### Matching a wanted change in volume per atom within a set of zinc-doped crystals that contain ruthenium

Which of 8 zinc-doped crystals that contain ruthenium has a change in volume per atom of 0.15 %, within 0.02 %? We calculate the change in volume per atom for one candidate at a time, with r2SCAN in the unnamed code.

For each candidate, earlier calculations provide the distance to the site's neighbours. The following table collects them.

\begin{tabular}{lrrr}
\hline
candidate & crystal structure & defect & mean distance to neighbours (Å) \\
\hline
Al5Cu3Ru2 & P4/mmm & Zn-doped, cell of 40 atoms & 2.762 \\
Al3Rh2Ru & P4/mmm & Zn-doped, cell of 24 atoms & 2.589 \\
Al12CuRu & Amm2 & Zn-doped, cell of 56 atoms & 2.833 \\
Al2CoRu & Heusler & Zn-doped, cell of 32 atoms & 2.590 \\
TiNbAl2Ru4 & R-3m & Zn-doped, cell of 32 atoms & 2.661 \\
NiIr2RuSi8 & Cmmm & Zn-doped, cell of 24 atoms & 2.511 \\
Ru & fcc & Zn-doped, cell of 27 atoms & 2.724 \\
Mg2Ga3Ru & R-3m & Zn-doped, cell of 24 atoms & 2.803 \\
\hline
\end{tabular}

For zinc-doped crystals that contain ruthenium, earlier results link distance to the site's neighbours and change in volume per atom. Where the distance to the site's neighbours is larger, the change in volume per atom is mostly smaller. This helps us pick candidates.

First we calculate Zn-doped Al12CuRu. Its change in volume per atom is −0.06 %.

This is too low. So we pick a crystal with a smaller distance to the site's neighbours: Zn-doped Al5Cu3Ru2, with 2.762 Å. It gives 0.11 %.

Linear estimate puts the distance to the site's neighbours at about 2.745 Å, so Zn-doped Ru (2.724 Å) is next. It gives 0.14 %.

The result is close enough to 0.15 %, and the search stops here.